**Matching a chosen electron affinity among films that contain niobium: a worked exercise**

Our target is an electron affinity of 5.369 eV, with a tolerance of 0.080 eV. The candidates are 12 films that contain niobium. We compute their electron affinities one by one with PBE in CP2K. We already know the band gap for every candidate from earlier calculations. They are collected in the following table.

```
candidate         crystal structure    film  band gap (eV)
YNbO4(001)                     P2/c  10.5 Å          3.409
ScNbO4(001)                  I4_1/a   8.0 Å          3.290
LaNbSi2O8(100)                I-4m2   3.5 Å          1.127
NbAlO4(001)                    C2/m  18.7 Å          3.192
Nb2Se3(010)                  P2_1/m   5.2 Å          0.299
Y2ScNbO7(010)                    Cm   4.8 Å          3.248
Na2TaNbO6(11-20)                R-3  11.1 Å          2.811
NbGaO4(100)                    Cmmm  13.1 Å          1.116
NbVO5(100)                   Pmn2_1   5.6 Å          2.130
NbNO(110)                    I4_1md   7.0 Å          1.829
NbCrO4(110)                  I4_1md   7.0 Å          0.892
LiNbS3(11-20)                   R3c   9.5 Å          1.156
```

Among films that contain niobium, a larger band gap mostly goes with a smaller electron affinity. This is known from earlier results. It helps us choose the next candidate.

The first candidate is YNbO4(001). Its electron affinity comes out as 3.833 eV. The result falls short of the target. The next candidate should have a smaller band gap. We take NbNO(110), whose band gap is 1.829 eV, and obtain 4.455 eV. The last result lies below the target. We pick NbCrO4(110), since its band gap of 0.892 eV is smaller. Its result is 5.392 eV. We are done. The answer is NbCrO4(110), with 5.392 eV. In total we made three runs.